### Pressure needed for a given density in Ba2ZrTiO6 (P4/mmm)

We search for the pressure that brings the density of Ba2ZrTiO6 (P4/mmm) to 6.035 g/cm³. The tolerance is 0.010 g/cm³. All runs use PET-OMat-S in UPET 0.3.1. Runs are possible only at 0, 2, 4, 6 and 8 GPa.

The first run, at 0 GPa, gives 5.963 g/cm³. The current value is too low. The next setting follows from physics, because pressure raises the density. We choose 4 GPa. It yields 6.113 g/cm³. Drawing a straight line through the last two results gives about 1.9 GPa. The nearest setting we can use is 2 GPa. There the value is 6.039 g/cm³. This is within the tolerance of the target, 6.035 g/cm³. The search ends here, after three runs.